### Determination of the share of Au replaced by Ag that gives MgAu (CsCl type) a specified lattice parameter a

This memo describes a search for the share of Au replaced by Ag at which MgAu (CsCl type) has a lattice parameter a of 3.255 Å, with a tolerance of 0.001 Å. The calculations use PBEsol in VASP. Only the following settings can be evaluated: 0, 25, 75 and 100 %.

The first run, at 100 %, gives 3.283 Å. The opening run was placed at the end of the range and returned a value above the target. This leaves candidate settings on one side only. The run at 25 % follows and yields 3.259 Å. Moving in the same direction, a run is made at 0 %, since the previous step fell short. It gives 3.255 Å. This satisfies the tolerance, and the search is concluded.